### Finding the pressure that gives KTaO3 (cubic perovskite) a chosen density

Target: a density of 7.24 g/cm³ ± 0.01 g/cm³ for KTaO3 (cubic perovskite). Setting varied: pressure. Method: PET-OMAD-S, run in UPET. Only the settings 0, 2, 4 and 6 GPa are available for runs.

A first run at 2 GPa yields 7.10 g/cm³.
6 GPa is chosen next, because the value is too low and pressure raises the density. It gives 7.24 g/cm³.
With 7.24 g/cm³, the setting 6 GPa meets the target of 7.24 g/cm³.